We calculate the change in volume per atom of MgZnO2 (P3m1) with PET-OMat-S in UPET at several values of the pressure, and stop when it reaches -5.43 % within 0.20 %. At present the workflow accepts just the settings 2.5, 5, 7.5 and 10 GPa.

We start at 10 GPa and get -6.87 %. At the outermost setting the first run gives a value that is too low. The remaining candidates all lie on one side, and the next run, with 5 GPa, gives -3.75 %.

By a linear estimate, the target lies at about 7.7 GPa. The run at 7.5 GPa, the nearest available setting, gives -5.38 %. The value is close enough to -5.43 %, so no further runs follow.

The table below lists all runs described above, in the order in which we made them.

| pressure (GPa) | change in volume (%) |
|---|---|
| 10 | -6.87 |
| 5 | -3.75 |
| 7.5 | -5.38 |